# Candidate selection for a required minimum direct gap among crystals that contain gallium

Which of 13 crystals that contain gallium has a minimum direct gap of 0.442 eV, within 0.100 eV? Candidates are calculated one by one, using PBEsol in CP2K. Relaxed structures from PBE served as the starting point for these calculations. The candidates and their known mean atomic masses are listed below.

| candidate | structure | mean atomic mass (u) |
|---|---|---|
| Ga2O3 | C2/m | 37.5 |
| AlGa5As6 | C222 | 68.8 |
| TaGaC2 | R3m | 68.7 |
| AlGa5As6 | Cm | 68.8 |
| AlGa2As3 | P3m1 | 65.2 |
| Al3GaB2N6 | P3m1 | 21.4 |
| Ga3Fe | P4_2/mnm | 66.3 |
| Y2Sc2GaN5 | I4/mmm | 40.7 |
| Sc4GaN5 | R-3m | 32.0 |
| Ga2InBN4 | P3m1 | 40.1 |
| ScAlGaN3 | I4mm | 30.6 |
| GaAlN2 | Pca2_1 | 31.2 |
| ScAlGa2N4 | P-42m | 33.4 |

The selection draws on earlier results for crystals that contain gallium, in which a higher mean atomic mass has mostly been accompanied by a smaller minimum direct gap.

The first calculation, for AlGa5As6 (Cm), yields 0.218 eV. Next comes AlGa2As3, chosen for its lower mean atomic mass of 65.2 u because the last result was too low, and it yields 0.400 eV. This crystal meets the requirement, and no further candidates need checking.